Using ABINIT with PBE, we determine the pressure at which the minimum direct gap of BAs (zinc blende) comes to 3.30 eV, allowing a tolerance of 0.01 eV. Runs are limited to 0, 2.5, 5 and 10 GPa, and no intermediate settings are available.

At 5 GPa, the starting point, the result is 3.32 eV.

This is too high, and a single run does not show which way to go, so a second run is made at 0 GPa. It gives 3.27 eV.

From the last two runs, a linear estimate puts the target at roughly 3.0 GPa. The run at 2.5 GPa, the nearest available setting, gives 3.30 eV.

With this, the target of 3.30 eV is met within the tolerance, and the search stops here.